Step by step: choosing the share of Hf replaced by Ta for a wanted lattice parameter c in Hf8C5 (R-3m)

Suppose we need the lattice parameter c of Hf8C5 (R-3m) to be 15.83 Å, to within 0.04 Å. At which share of Hf replaced by Ta does that happen? Calculations with PBEsol in the unnamed plane-wave code can tell us. In this tutorial, the only settings we can run are 0, 12.5, 62.5, 87.5 and 100 %.

At 100 %, the first run comes out at 15.11 Å.

With the first run at the end of the range and its value too low, the settings on one side are all that is left. The run with 62.5 % gives 15.30 Å.

Since the last step helped but did not go far enough, we continue to 0 %, which yields 15.86 Å.

We are now within the tolerance, which ends the search after three runs.

By interpolating between the runs, we estimate that exactly 15.83 Å is reached at about 3.3 %.